Locating the biaxial strain in the (001) plane at which Ru2Ge3 (P-4c2) reaches a target band gap

We search for the biaxial strain in the (001) plane at which the band gap of Ru2Ge3 (P-4c2) reaches 0.52 eV within 0.01 eV, using r2SCAN calculations in VASP. The available settings are limited to -0.75, 0, +0.75 and +1.5 %.

Our starting point is 0 %, with a result of 0.46 eV. This is too low, and a single run does not show which way to go, so we add a run at -0.75 %. It gives 0.52 eV. This satisfies the tolerance, and the search concludes.